Goal: one of 12 films that contain gallium with a surface energy of 0.398 J/m², within 0.060 J/m². Candidates are calculated singly with r2SCAN+D3(BJ)-ATM in the unnamed code. The mean nearest-neighbour distance of each candidate is known from earlier calculations and is listed below.

```
candidate         crystal structure    film  mean nearest-neighbour distance (Å)
AlGaIn4As6(010)                  Cm  18.9 Å                               2.5137
GaCuO2(10-10)              P6_3/mmc  12.7 Å                               1.8723
Ga2SbAs(11-20)                 P3m1   8.4 Å                               2.4743
SrAlGaSe4(100)               P4/nbm  11.5 Å                               2.5149
AlGa2As3(100)                  Imm2   8.0 Å                               2.4266
GaIn4P5(11-20)                  R3m   8.2 Å                               2.4665
Ga2O3(010)                     Pbcn  10.0 Å                               1.9052
AlGa4InN6(010)                   Cm   9.8 Å                               1.8984
NbGaO4(001)                    P2/c  12.4 Å                               1.8935
GaCuS2(100)                  Pmn2_1   7.5 Å                               2.2228
GaInF6(11-20)                   R-3  10.3 Å                               1.8825
Ga2BSbAs2(11-20)               P3m1   3.9 Å                               2.2310
```

In earlier results for films that contain gallium, the surface energy mostly went down when the mean nearest-neighbour distance went up. This guides the search.

For GaIn4P5(11-20), the first candidate, the surface energy comes out as 0.802 J/m². Above the target. A crystal with a larger mean nearest-neighbour distance comes next, SrAlGaSe4(100) with 2.5149 Å, giving 0.358 J/m². With this crystal the search is complete after two runs.